The task is to pick, from 12 crystals that contain aluminium, a crystal whose Young's modulus is 151 GPa, give or take 5 GPa. Each candidate is calculated in turn with SevenNet-0, using SevenNet.

Here are the candidates together with their formation energies, taken from earlier calculations.

| candidate | structure | formation energy (eV/atom) |
|---|---|---|
| Al4Ni2RhRu | R-3m | -0.8134 |
| TiAl2Ag | I-4m2 | -0.2416 |
| Al3GaSb2As2 | Pm | -0.3024 |
| TaNb2Al7Co2 | Cm | -0.3209 |
| AlGa3In6P10 | C2 | -0.3044 |
| Al5BAs6 | Pmm2 | -0.3299 |
| Hf5AlSiC3 | R3m | -0.8447 |
| AlCoCu2 | P-3m1 | -0.0009 |
| YAl2InN4 | P-42m | -0.9389 |
| Al2Ga2SbP3 | Pm | -0.4107 |
| Al3Ga3In2N8 | Cm | -0.6549 |
| Al6P5N | C222 | -0.6718 |

Earlier results for crystals that contain aluminium show that those with a higher formation energy mostly have a lower Young's modulus. We can use this to guide our choice among the candidates.

We begin the search with Al4Ni2RhRu. The result is 106 GPa. Too low. So the next pick has a lower formation energy. YAl2InN4, with -0.9389 eV/atom, gives 151 GPa. Because this result is within the tolerance, this crystal is the one we were looking for.